Which of 10 crystals of two elements reaches a minimum direct gap of 2.356 eV, within 0.100 eV? To answer this, I computed the minimum direct gap of one candidate at a time with revPBE in GPAW.

Table 1 lists the formation energy of each candidate, taken from earlier calculations.

| candidate | formation energy (eV/atom) |
|---|---|
| SiO2 (rutile) | -2.320 |
| MgSe (rock salt) | -1.195 |
| WO3 (P-42_1m) | -2.022 |
| ZnO (rock salt) | -1.147 |
| ZrO2 (P2_1/c) | -3.282 |
| ZrO2 (rutile) | -3.253 |
| Si3Ge (Imm2) | 0.032 |
| HfO2 (fluorite) | -3.203 |
| HfO2 (rutile) | -3.282 |
| MgO (zinc blende) | -2.450 |

Among crystals of two elements, a higher formation energy has in earlier calculations mostly gone together with a smaller minimum direct gap, and I relied on this to choose the next candidate.

1. I began with ZnO and found a minimum direct gap of 1.892 eV.
2. This is too low, so I turned to a crystal with a lower formation energy: MgSe, whose formation energy is -1.195 eV/atom. It gave 2.410 eV.

This agrees with 2.356 eV within the tolerance, so no further candidates needed to be examined.